This experiment searches 11 films that contain selenium for an ionisation energy of 5.55 eV, with a tolerance of 0.02 eV. The ionisation energy of each candidate is obtained separately with PBEsol+D3(BJ) in GPAW. Geometries were taken from a prior relaxation with r2SCAN.

The band gap of each candidate is known from earlier calculations and is listed below.

```
candidate        crystal structure    film  band gap (eV)
ZnCdSeS(010)                Pmc2_1  21.1 Å            1.2
ZnSe(10-10)               wurtzite   7.0 Å            1.9
Cd3Te2Se(010)                 Imm2  20.2 Å            0.9
Zn2TeSe(11-20)                P3m1   8.4 Å            1.9
CdSe(11-20)               wurtzite   4.3 Å            2.3
ZnCdSe2(11-20)                P3m1   6.2 Å            1.9
MgZnSe2(10-10)                R-3m   6.6 Å            0.2
Zn3SeS2(11-20)                P3m1   7.7 Å            2.2
CdHgSeS(11-20)                P3m1   8.5 Å            1.2
LiInSe2(010)                Pna2_1   8.4 Å            1.9
ZnHgTeSe(11-20)               P3m1   6.5 Å            1.4
```

Within films that contain selenium, the band gap and the ionisation energy have so far tended to rise together, those with a larger band gap mostly having a higher ionisation energy. This informs the selection.

The calculation of Cd3Te2Se(010), as first candidate, yields 5.33 eV. Since the value lies below the target, ZnHgTeSe(11-20) is chosen for its larger band gap of 1.4 eV. Its result is 5.55 eV. The result matches the target of 5.55 eV, so this crystal is the one looked for, found after two runs.